The question here is which of 12 crystals of space group Immm that contain oxygen reaches a minimum direct gap of 1.4 eV, give or take 0.1 eV. We calculated the minimum direct gap one candidate at a time, using PBEsol in CP2K.

The table below lists the formation energy of each candidate, taken from earlier calculations.

```
candidate  formation energy (eV/atom)
SrCa2O3                        -2.758
HfSi2SnO8                      -2.524
SiGe2SnO8                      -1.813
Y2TaN3O                        -1.947
Hf3GeO8                        -3.119
Hf2SiSnO8                      -2.813
SrZn2O3                        -1.874
Lu2TaN3O                       -1.836
Zr2HfO6                        -3.554
TiSi2GeO8                      -2.500
SrMg2O3                        -2.712
La2TaN3O                       -1.946
```

Previous results for crystals of space group Immm that contain oxygen suggest that the formation energy and the minimum direct gap tend to move in opposite directions: a higher formation energy mostly means a smaller minimum direct gap. We let this guide our choice. For La2TaN3O, our first candidate, we get a minimum direct gap of 0.3 eV. That falls short of the target. Moving to a lower formation energy, we tried TiSi2GeO8 at -2.500 eV/atom, which gives 1.5 eV. The result for TiSi2GeO8, 1.5 eV, is within the tolerance, so TiSi2GeO8 is our answer. The search took two runs.